We seek, among 10 films that contain boron, a crystal whose ionisation energy equals 4.777 eV to within 0.060 eV. Each candidate is computed in turn with LAK in VASP. Geometry relaxation had been carried out with PBEsol before these calculations. As a starting point, the table below gives the band gap of each candidate from earlier calculations.

| candidate | crystal structure | film | band gap (eV) |
|---|---|---|---|
| BN(110) | zinc blende | 5.1 Å | 3.42 |
| BP(110) | zinc blende | 8.0 Å | 1.01 |
| AlB3PN3(010) | Cm | 7.0 Å | 1.29 |
| B2PN(11-20) | R3m | 8.7 Å | 0.70 |
| BAs(110) | zinc blende | 16.9 Å | 0.72 |
| AlB2N3(100) | I-4m2 | 8.1 Å | 1.81 |
| LiBeBO3(010) | P-1 | 11.9 Å | 5.21 |
| B3AsP2(110) | – | 10 Å, As at the surface | 0.95 |
| B3BiSbAs(11-20) | P3m1 | 7.3 Å | 0.51 |
| AlBN2(11-20) | P3m1 | 8.6 Å | 3.05 |

Guided by earlier results for films that contain boron, in which a larger band gap mostly accompanies a higher ionisation energy, the search picks candidates accordingly. For BAs(110), the first candidate, the calculated ionisation energy is 5.325 eV. Next is B3BiSbAs(11-20), whose band gap of 0.51 eV is smaller. Its result is 4.751 eV. The result matches the target of 4.777 eV, so this crystal is the one sought.